On the dependence of the lattice parameter c of Cd2Si2P3I3 (Cm) on pressure

Calculations with rev-vdW-DF2, run in VASP, are used to locate the pressure at which the lattice parameter c of Cd2Si2P3I3 (Cm) comes to 6.3031 Å, with a tolerance of 0.0100 Å. Calculations are available at 0, 1, 2 and 4 GPa and at no other settings.

Starting at 0 GPa gives a value of 6.5602 Å.
With the current result too high, the next step follows from the fact that pressure usually shortens the lattice parameters. That step is 2 GPa, and its value is 6.4144 Å.
Fitting a straight line to the last two runs gives an estimate of about 3.5 GPa for the target. With 4 GPa as the nearest available setting, the result is 6.3047 Å.
The target of 6.3031 Å is thereby met within the tolerance, after three runs in all.

For reference, the table below lists every run in the sequence in which it was made.

| pressure (GPa) | c (Å) |
|---|---|
| 0 | 6.5602 |
| 2 | 6.4144 |
| 4 | 6.3047 |